Which of 13 crystals that contain boron has a minimum direct gap of 1.014 eV, within 0.100 eV? To answer this, PBEsol calculations in VASP were run for one candidate at a time. For reference, the candidates' formation energies from earlier calculations were as follows.

| candidate | structure | formation energy (eV/atom) |
|---|---|---|
| Al2In3BN6 | P31m | -0.4361 |
| BP | R-3m | -0.3373 |
| Al2B4Sb2As3P | Cm | 0.0905 |
| YGaBN3 | Cm | -0.7894 |
| Mg2VBO6 | R3 | -2.5737 |
| VBS4 | I-4 | -0.4271 |
| AlGa2BN4 | R3m | -0.7726 |
| GaBN2 | P-4m2 | -0.6773 |
| ScBN2 | R3 | -1.1649 |
| AlGa2BP4 | Cm | -0.3144 |
| Al5B2N7 | R3m | -1.1990 |
| Ta3B3N8 | P-6 | -0.6710 |
| ScGa2B3N6 | Cm | -0.7376 |

For crystals that contain boron, earlier results indicated that the minimum direct gap was mostly smaller when the formation energy was higher. Candidates were picked on that basis.

1. First, Ta3B3N8 was calculated. Its minimum direct gap came out as 1.637 eV.
2. Since the value exceeded the target, AlGa2BP4 was chosen for its higher formation energy of -0.3144 eV/atom. Its result was 1.005 eV.

This crystal met the target, so the search stopped here.